To find, among 15 crystals of space group Cmmm, the one with a maximum zone-centre phonon frequency without LO shift of 135.78 cm⁻¹, within 20.00 cm⁻¹, I calculated the candidates one by one using CHGNet 0.3.0 in the chgnet package.

Each candidate's mean nearest-neighbour distance was already available from earlier calculations, and the table below lists them.

```
candidate  mean nearest-neighbour distance (Å)
SrCd2O3                                  2.249
HfTi2VO8                                 1.969
Hf2VWO8                                  2.020
TaNbO4                                   2.030
BaNi3O4                                  2.010
CoNiF4                                   2.028
TaW2O8                                   1.965
HfTi2NbO8                                2.013
HfTi2TaO8                                2.008
MnCuF4                                   2.045
Re2MoO9                                  1.898
SiGeO4                                   1.823
GeSnO4                                   1.953
TiTa                                     2.818
TaSO                                     2.186
```

The choice was guided by earlier results for crystals of space group Cmmm, where those with a larger mean nearest-neighbour distance mostly have a lower maximum zone-centre phonon frequency without LO shift.

1. My first choice was GeSnO4, and its maximum zone-centre phonon frequency without LO shift turned out to be 734.45 cm⁻¹.
2. That is too high, so next I took a crystal with a larger mean nearest-neighbour distance: TiTa, whose mean nearest-neighbour distance is 2.818 Å. It gave 147.05 cm⁻¹.

This time the result was 147.05 cm⁻¹ for TiTa, close enough to 135.78 cm⁻¹, and two runs had been enough.